Here the search runs over 11 crystals that contain cadmium: the aim is a minimum direct gap of 1.30 eV, within 0.10 eV, and each candidate is calculated on its own with HSEsol in VASP. Before any of these values were calculated, the structures were relaxed using LDA.

The candidates and their known values of mean atomic mass are these:

| candidate | mean atomic mass (u) |
|---|---|
| Cd4HgSeS4 (I-4m2) | 85.74 |
| Cd6Te2SeS3 (P3m1) | 92.07 |
| HgCdSe2 (P-4m2) | 117.74 |
| Cd4TeSe3 (Cm) | 101.77 |
| Mg2CdO3 (P-3m1) | 34.84 |
| Cd3SeS2 (P3m1) | 80.05 |
| Cd2TeSe (P3m1) | 107.85 |
| CdHgSeS (R3m) | 106.01 |
| CsCd4As3 (P4/mmm) | 100.91 |
| Cd6TeSe5 (R3) | 99.74 |
| CsCdF3 (cubic perovskite) | 60.46 |

Among crystals that contain cadmium, a higher mean atomic mass has usually gone together with a smaller minimum direct gap. That pattern steers the search.

1. The first candidate is Cd4HgSeS4, with a minimum direct gap of 1.60 eV.
2. The last result is too high. Going to a higher mean atomic mass means Cd6TeSe5, with 99.74 u, and its result is 1.49 eV.
3. That is too high, so the next candidate should have a higher mean atomic mass: Cd4TeSe3, with 101.77 u. It gives 1.29 eV.

This is the crystal being sought, so the search ends here.